The thickness of a film with (110) faces is sought at which NaBr (rock salt) has an ionisation energy of 6.192 eV, with a tolerance of 0.010 eV. Calculations with PBE in GPAW decide the question. The atomic positions and cell shapes come from an earlier relaxation with PBEsol. The set of permitted settings is restricted to 4.2, 8.4, 12.5 and 16.7 Å.

At 12.5 Å the calculation yields 5.967 eV.

Too low. With one point the direction is undetermined, so the next run is at 16.7 Å: 5.952 eV.

The last step having gone the wrong way, the next run is placed on the other side, at 8.4 Å, where the result is 6.031 eV.

Since the value approached the target without reaching it, the setting is moved further, to 4.2 Å, giving 6.188 eV.

With this result the target of 6.192 eV is reached within the tolerance, and the search stops.

The following table lists each run described above, in the order performed.

| thickness (Å) | ionisation energy (eV) |
|---|---|
| 12.5 | 5.967 |
| 16.7 | 5.952 |
| 8.4 | 6.031 |
| 4.2 | 6.188 |